# Selecting one of the crystals that contain tin by its longitudinal speed of sound

This section describes how I searched 14 crystals that contain tin for a longitudinal speed of sound of 5.2 km/s (within 0.2 km/s), computing the longitudinal speed of sound for each candidate in turn with CHGNet 0.3.0 in the chgnet package.

The mean nearest-neighbour distance of each candidate is known from earlier calculations and is listed below.

| candidate | mean nearest-neighbour distance (Å) |
|---|---|
| HfSnO4 (Cmmm) | 2.0910 |
| CaSnO3 (cubic perovskite) | 2.2018 |
| SnO2 (P4_2/mnm) | 2.0901 |
| MgSnO3 (cubic perovskite) | 2.1813 |
| ZnSnPF (P4/mmm) | 2.3652 |
| SnO2 (rutile) | 2.0901 |
| CsSnF3 (cubic perovskite) | 2.5801 |
| Si2Sn (P3m1) | 2.4956 |
| Rb2SnF6 (P-3m1) | 2.2251 |
| Sr3HfSn2O9 (P4/mmm) | 2.2267 |
| Na2CoSnO4 (C2/m) | 2.1866 |
| BaSnO3 (cubic perovskite) | 2.2673 |
| PtSn2 (fluorite) | 2.8221 |
| BaSnSO2 (P4/mmm) | 2.3941 |

In earlier results for crystals that contain tin, the ones whose mean nearest-neighbour distance is larger mostly have a longitudinal speed of sound that is lower. This trend, which I apply only within crystals that contain tin, guided the choice.

Starting with MgSnO3, I obtain 7.4 km/s. To bring the result down, I turned to CsSnF3, which has a larger mean nearest-neighbour distance of 2.5801 Å. Its result is 3.0 km/s. A straight line through the last two results puts the target at a mean nearest-neighbour distance of about 2.3807 Å. Of the remaining candidates, BaSnSO2 comes nearest (2.3941 Å), and it gives 5.2 km/s. With this result, the crystal meets the target value 5.2 km/s, and no further candidates were needed.